**Finding the biaxial strain in the (001) plane that gives TaAgO3 (cubic perovskite) a desired density**

At which biaxial strain in the (001) plane does the density of TaAgO3 (cubic perovskite) come to 8.966 g/cm³, within a tolerance of 0.040 g/cm³? To answer this, a series of PBEsol calculations was run in VASP 6.6.1. Calculations are available only at 0, +1.5, +3 and +4.5 %, so the answer can be given only in terms of these settings.

The search begins at +1.5 %, where the calculation yields 8.834 g/cm³. The present value is too low. Given that stretching a crystal usually lowers its density, the appropriate step is towards 0 %, and the run at that setting returned 9.042 g/cm³. The search ends without a setting that meets the tolerance. The target of 8.966 g/cm³ lies between the results at the neighbouring settings 0 % and +1.5 %, yet neither comes close enough, the nearer being 0 % with 9.042 g/cm³. A straight line between the two results would reach the target at about +0.5 %.